### Biaxial strain in the (0001) plane needed for a target density in SiGe2Sn (P3m1)

The question is which biaxial strain in the (0001) plane brings the density of SiGe2Sn (P3m1) to 4.813 g/cm³, within 0.009 g/cm³. It is answered with GFN1-xTB in tblite. Values are available at -1.5, -0.75, 0, +0.75 and +1.5 %. Other settings have no entries.

The search begins at 0 %, with a result of 4.769 g/cm³. The value so far is too low. Since stretching a crystal usually lowers its density, the next run uses -0.75 %. It gives 4.811 g/cm³. That is within the tolerance. In total the search took two runs.